Calculations with r2SCAN in VASP 6.6.1 determine which share of Br replaced by Cl brings the lattice parameter a of BiBr3 (single layer) to 7.1635 Å, within 0.0100 Å. For this search, runs are limited to 0, 16.7, 50, 83.3 and 100 %.

The first run, at 83.3 %, gives 7.0975 Å. The result falls short of the target, and one run gives no direction. The second run, at 100 %, yields 7.0250 Å. Wrong direction. The next setting, 50 %, lies on the opposite side and yields 7.1379 Å. Continuing in the same direction, the next run is at 16.7 %. It gives 7.1959 Å. The target of 7.1635 Å lies between the results for 16.7 % and 50 %, two neighbouring settings, but neither result is within the tolerance. The search ends without a match. The closest result is 7.1379 Å, from 50 %. A straight line between the two results reaches 7.1635 Å at about 35 %.